Here the task is to find, among 13 crystals that contain silicon, a crystal whose bulk modulus is 47.6 GPa, with a tolerance of 6.0 GPa. Each candidate is calculated separately with optB88-vdW, running VASP. Earlier calculations give me the volume per atom for each candidate, as follows.

```
candidate     structure  volume per atom (Å³)
SiC            wurtzite                10.513
SiGe           wurtzite                21.850
NbNiSi     half-Heusler                15.213
SiGe        zinc blende                21.861
HfPtSi     half-Heusler                18.940
MnAlCoSi          F-43m                11.200
Si3Sn5            P-43m                30.056
SiSn           wurtzite                28.059
TaNiSi     half-Heusler                15.188
WSiGe              I4mm                14.768
TiPtSi     half-Heusler                17.125
CoSi2          fluorite                12.912
ZrPtSi     half-Heusler                19.281
```

For crystals that contain silicon, I know from earlier results that the bulk modulus mostly falls as the volume per atom rises. Where I need a lower bulk modulus, I pick a candidate whose volume per atom is larger. I start with WSiGe, whose bulk modulus comes out at 186.1 GPa. Since the value lies above the target, I choose a crystal with a larger volume per atom. This is SiSn (28.059 Å³), which gives 55.4 GPa. From a linear estimate based on the last two results, the target should lie near a volume per atom of 28.852 Å³. The closest remaining candidate is Si3Sn5 (30.056 Å³). It gives 49.4 GPa. That is within the tolerance, so this is the crystal I was looking for.